This brief looks among 15 crystals that contain sulfur for one with a band gap of 3.6 eV, with a tolerance of 0.1 eV. Runs use HSE06@PBE in GPAW, one candidate at a time. Structures had been relaxed with LDA prior to these runs. Below, I list the known mean atomic mass of every candidate.

| candidate | structure | mean atomic mass (u) |
|---|---|---|
| Zn5Hg3S8 | Pm | 74.07 |
| Zn8Cd2Te3Se4S3 | Pm | 77.14 |
| Cd2HgSeS2 | Cm | 94.75 |
| Ge5Te4S | Cm | 90.56 |
| Mg3ZnS4 | P3m1 | 33.32 |
| Lu2CdS4 | spinel | 84.37 |
| K2S | antifluorite | 36.75 |
| Mg2ZrSnS2O4 | I4/m | 38.67 |
| BeGaAgS3 | P-1 | 47.13 |
| Ga2S3 | Imm2 | 47.13 |
| ZnAg2GeS4 | I-4 | 60.25 |
| K3NaS2 | Fd-3m | 34.07 |
| Zn3SeS2 | Cc | 56.54 |
| CdPbS2 | R3m | 95.93 |
| GaInS3 | Cm | 56.14 |

Within crystals that contain sulfur, earlier results link a higher mean atomic mass to a smaller band gap in most cases. I let this steer the search.

The search begins with ZnAg2GeS4, with a band gap of 2.1 eV. Too low. I pick Mg3ZnS4, with a lower mean atomic mass of 33.32 u, and get 4.0 eV. Fitting a straight line to the last two results gives a mean atomic mass of about 38.99 u. The nearest candidate left is Mg2ZrSnS2O4, at 38.67 u, which gives 3.4 eV. A linear estimate places the target at about 36.89 u in mean atomic mass. Among the remaining crystals, K2S (36.75 u) is nearest. Its result is 3.6 eV. It matches the target of 3.6 eV, and I stop after four runs.